**BeO (P4_2/mnm): determination of the thickness of a film with (001) faces that yields a target mean nearest-neighbour distance**

It is to be determined at which thickness of a film with (001) faces the mean nearest-neighbour distance of BeO (P4_2/mnm) reaches 1.5941 Å, within 0.0020 Å. This is answered by calculations with PBEsol in Quantum ESPRESSO. Runs are restricted to the settings 5.4, 8.1, 10.8 and 13.4 Å.

A first calculation at 10.8 Å yields 1.5885 Å. This value is below the target. Since the direction of the required change cannot be inferred from a single run, a second run is made at 13.4 Å, which gives 1.5946 Å. This result is accepted as within the tolerance, and the search is concluded.